The task: find the biaxial strain in the (001) plane at which Si2Ge (Cm) has a volume per atom of 20.750 Å³, within 0.040 Å³. We calculate with Tersoff in LAMMPS. We treat the settings as a discrete list: -0.75, 0, +0.75 and +1.5 %. A run at any value outside this list is not possible.

A first calculation at +1.5 % gives 21.208 Å³.

The last value is too high, and stretching a crystal usually gives it more volume. So we step to 0 %, where the calculation returns 20.849 Å³.

We fit a straight line to the last two runs and read off about -0.41 %. The run at -0.75 %, nearest to that, gives 20.668 Å³.

Settings -0.75 % and 0 % are neighbours, and their results bracket 20.750 Å³. Neither result is close enough. We report -0.75 % as the closest, at 20.668 Å³, and a linear interpolation puts the target near -0.41 %.